## Screening crystals that contain silicon by formation energy

This search goes through 14 crystals that contain silicon one at a time, calculating the formation energy with SevenNet-l3i5+D3(BJ) in SevenNet, until one reaches -0.906 eV/atom within 0.100 eV/atom. Previous calculations provide the mean nearest-neighbour distance for every candidate, listed below.

| candidate | structure | mean nearest-neighbour distance (Å) |
|---|---|---|
| ZrSiGe2O8 | Imm2 | 1.867 |
| HfSi2SnO8 | I-4m2 | 1.715 |
| HfSi2GeO8 | Imm2 | 1.808 |
| Si5GeN8 | R-3m | 1.815 |
| HfSiO4 | F-43m | 1.681 |
| Si4SnC5 | R3m | 1.904 |
| Mg3ZnSi2Ge2O12 | P1 | 1.757 |
| ZrHfSiGeO8 | I-4 | 1.794 |
| SiGe2Sn3N8 | Cm | 1.975 |
| SiO2 | I-4m2 | 1.625 |
| LiSiBO4 | I-4 | 1.577 |
| Cd4SiSnO8 | P2/m | 2.049 |
| ZrSi3Sn2O12 | P1 | 1.718 |
| Si2GeO6 | C222 | 1.632 |

Going by earlier results for crystals that contain silicon, candidates with a larger mean nearest-neighbour distance should mostly have a higher formation energy, so the choice is made on that basis.

We began with HfSiO4, which gives -3.026 eV/atom. Since the value falls short, we chose Si4SnC5, with a larger mean nearest-neighbour distance of 1.904 Å, and obtained -0.004 eV/atom. The last two results, taken on a straight line, point to a mean nearest-neighbour distance near 1.837 Å. Next is Si5GeN8, closest at 1.815 Å. It gives -0.961 eV/atom. This crystal matches the target of -0.906 eV/atom, and the search stops.